## The density of crystals with the zinc-blende structure and the search for a target value

The task here is to find, among 9 crystals with the zinc-blende structure, a crystal whose density is 5.3 g/cm³ within 0.1 g/cm³. Each candidate is calculated in turn with PBEsol+D3 in GPAW. The known values of the mean atomic mass for all candidates are collected in the table below.

```json
[
  {"candidate": "MgS", "mean atomic mass (u)": 28},
  {"candidate": "BN", "mean atomic mass (u)": 12},
  {"candidate": "BP", "mean atomic mass (u)": 21},
  {"candidate": "CuI", "mean atomic mass (u)": 95},
  {"candidate": "CrN", "mean atomic mass (u)": 33},
  {"candidate": "HfN", "mean atomic mass (u)": 96},
  {"candidate": "ZnSe", "mean atomic mass (u)": 72},
  {"candidate": "ZnS", "mean atomic mass (u)": 49},
  {"candidate": "GaN", "mean atomic mass (u)": 42}
]
```

Among crystals with the zinc-blende structure, a higher mean atomic mass mostly goes with a higher density, as earlier results show. This tells us which candidates to try first. The first candidate is ZnSe. Its density is 5.5 g/cm³. The result lies above the target, and we therefore turn to a crystal with a lower mean atomic mass: GaN, whose mean atomic mass is 42 u. It gives 6.0 g/cm³. With GaN the value moves away from the target, which shows that the mean atomic mass is not the only factor. We carry on with the search. We are above the target, so a crystal with a lower mean atomic mass comes next. For CrN, with 33 u, the value is 5.4 g/cm³. This value lies within the tolerance of the target, so this crystal is the one we were looking for.